Crystals that contain tin screened by shear modulus

With PET-OMAD-S in UPET 0.3.1, 11 crystals that contain tin are calculated one at a time until a shear modulus within 2.0 GPa of 145.1 GPa is found. Values of volume per atom from earlier calculations are given for all candidates in the table below.

| candidate | volume per atom (Å³) |
|---|---|
| Si4Ge2SnC3 (Imm2) | 14.9 |
| Si4SnC5 (R3m) | 11.4 |
| MgSnPb4Se2S4 (Pm) | 24.9 |
| SiSnPb2 (P3m1) | 33.7 |
| Si3Ge2SnC2 (P3m1) | 16.7 |
| Si6SnPb (R3m) | 23.6 |
| Si7Ge8Sn (P-4m2) | 22.0 |
| TiGeSnC (P3m1) | 18.2 |
| SnPb2C (P3m1) | 25.0 |
| Sn2SbBr (P-6m2) | 30.8 |
| Mg2SnS3 (P-3m1) | 19.5 |

For crystals that contain tin, previous results show that the shear modulus is mostly lower where the volume per atom is larger. The next candidate is chosen with this in mind.

First to be calculated is Si7Ge8Sn, with 40.8 GPa. Too low. Moving to a smaller volume per atom, the search takes Si4SnC5, whose volume per atom is 11.4 Å³, and obtains 143.9 GPa. This crystal is therefore the one sought, and no further candidates are examined.